# Selecting from crystals of space group R-3m by elastic constant C12

Using PET-OMat-S in UPET, we calculate the elastic constant C12 of 14 crystals of space group R-3m one at a time until one reaches 21.2 GPa, within 5.0 GPa. From earlier calculations, the mean nearest-neighbour distance of each candidate is already known, and the values are listed below.

| candidate | mean nearest-neighbour distance (Å) |
|---|---|
| Ge8Te4SeS3 | 2.83 |
| SrGaAg2 | 2.87 |
| ZnPbS2 | 2.70 |
| Zr3TaN4 | 2.26 |
| In2SbP | 2.86 |
| AlCo3SnS2 | 2.28 |
| RbBiSe2 | 3.12 |
| CoNi3 | 2.47 |
| Cu2PI | 2.53 |
| SnPbSe2 | 3.05 |
| SmLuTe2 | 3.05 |
| MgFeO2 | 2.15 |
| InAgSeS | 2.76 |
| IrRuSi4 | 2.46 |

Among crystals of space group R-3m, a larger mean nearest-neighbour distance has mostly gone together with a lower elastic constant C12 in earlier results. This trend, which we apply only within crystals of space group R-3m, guides our choice. Cu2PI is calculated first, and its elastic constant C12 is 49.5 GPa. The value is too high. A larger mean nearest-neighbour distance should help, so we take ZnPbS2, whose mean nearest-neighbour distance is 2.70 Å, and obtain 60.0 GPa. The result for ZnPbS2 does not follow the expected trend and lies further from the target. So the mean nearest-neighbour distance is not all that counts, and the search goes on. Since the result is above the target, we turn to a crystal with a larger mean nearest-neighbour distance, namely SrGaAg2 (2.87 Å). It gives 43.6 GPa. Taking the last two results as points on a straight line places the target at a mean nearest-neighbour distance near 3.10 Å. With 3.12 Å, RbBiSe2 is the nearest remaining candidate. It gives 14.8 GPa. That is too low, so the next candidate should have a smaller mean nearest-neighbour distance: SnPbSe2, with 3.05 Å, which gives 24.6 GPa. We have therefore found the crystal in question and can stop here.